Screening crystals of space group I4_1/a by band gap

The search covers 12 crystals of space group I4_1/a. The goal is a band gap within 0.2 eV of 1.6 eV, computed with PBEsol in SIESTA for one candidate after another.

The following table gives the mean atomic mass, already known, for each candidate.

| candidate | mean atomic mass (u) |
|---|---|
| LaNbO4 | 49.30 |
| SrAu2S4 | 87.11 |
| SrAu2O4 | 77.94 |
| BaMoO4 | 49.55 |
| AgO | 61.93 |
| ZrHfO4 | 55.62 |
| CaWS4 | 58.69 |
| ScVO4 | 26.65 |
| NaReO4 | 45.53 |
| LaNbSe4 | 91.28 |
| SrAu2Se4 | 113.92 |
| VInO4 | 38.29 |

In earlier results on crystals of space group I4_1/a, the band gap was mostly smaller for those with a higher mean atomic mass. This trend guides the choice.

ZrHfO4 is calculated first and gives 4.1 eV.

The last result is above the target, so SrAu2S4 follows, whose mean atomic mass of 87.11 u is higher. It yields 0.6 eV.

A straight line through the last two results puts the target at a mean atomic mass of about 78.11 u. Of the remaining candidates, SrAu2O4 comes nearest (77.94 u) and gives 1.5 eV.

The result meets the target, so this crystal ends the search.